**Search over share of Sn replaced by Si for a target density of SnS2 (I-42d)**

This section determines the share of Sn replaced by Si for which SnS2 (I-42d) has a density of 2.2 g/cm³, with a tolerance of 0.1 g/cm³. The calculations were done with GPAW at the PBE level. Only the settings 0, 25, 50, 75 and 100 % can be run.

At 75 %, the calculated value is 2.5 g/cm³.

This is above the target. Since one run does not show which direction to take, a second run is made at 50 %. It gives 2.9 g/cm³.

A straight line through the last two points meets the target at about 94 %, so the next run is at 100 %, the nearest available setting. It gives 2.2 g/cm³.

The result is within the tolerance, so no further runs are needed. Total: three runs.